Among 13 crystals of three elements, the search looks for one whose mean nearest-neighbour distance comes to 2.0583 Å, give or take 0.0300 Å, calculating candidates one by one with r2SCAN in GPAW.

Each candidate comes with a known mean atomic mass, collected in the table below.

| candidate | mean atomic mass (u) |
|---|---|
| Cd3PbTe4 (Pm-3m) | 131.85 |
| Y2SO2 (P-3m1) | 48.37 |
| BaWO4 (I4_1/a) | 64.19 |
| GeSn6C5 (Pmm2) | 70.41 |
| Al4CuIr (P4/mmm) | 60.62 |
| Li2AuSn (F-43m) | 82.39 |
| GaIn2As3 (P3m1) | 87.35 |
| ScInO3 (R-3) | 41.55 |
| MgZn2Se3 (P-3m1) | 65.33 |
| NbAl10W (R-3) | 45.55 |
| MgZnSe2 (P-6m2) | 61.91 |
| Zn4TeS3 (Cm) | 60.66 |
| Na2PtH4 (I4/mmm) | 35.01 |

Past results for crystals of three elements suggest that a higher mean atomic mass mostly comes with a larger mean nearest-neighbour distance. The search leans on that tendency when picking candidates.

To start with, MgZn2Se3 is calculated and gives 2.6739 Å. The value lies above the target. A lower mean atomic mass is needed, and Na2PtH4, with 35.01 u, gives 1.8816 Å. On a linear estimate from the last two results, the target lies at a mean atomic mass near 41.77 u. ScInO3, with 41.55 u, is the closest of the remaining crystals and gives 2.0783 Å. With that, the target of 2.0583 Å is met within the tolerance, and the search has found its crystal after three runs.